Finding the thickness of a hydrogen-capped film with (10-10) faces that gives SiGe (R-3m) a target ionisation energy

For SiGe (R-3m) we ask which thickness of a hydrogen-capped film with (10-10) faces gives an ionisation energy of 4.917 eV within 0.020 eV. The answer comes from a series of PBEsol calculations carried out in SIESTA 5.4.2. Before these calculations, the structures had been relaxed with PBE, which is not the method used for the values here. The available settings are 3.4, 4.6, 5.7 and 6.9 Å, and no others can be used for a run.

The first run, at 3.4 Å, gives 5.205 eV. The first run used a setting at one end of the range, and its value came out too high. That leaves only settings on one side, so the next run uses 4.6 Å, which gives 5.051 eV. Right direction, not yet far enough. Going on to 5.7 Å gives 4.909 eV. Since this lies within the tolerance, we stop here.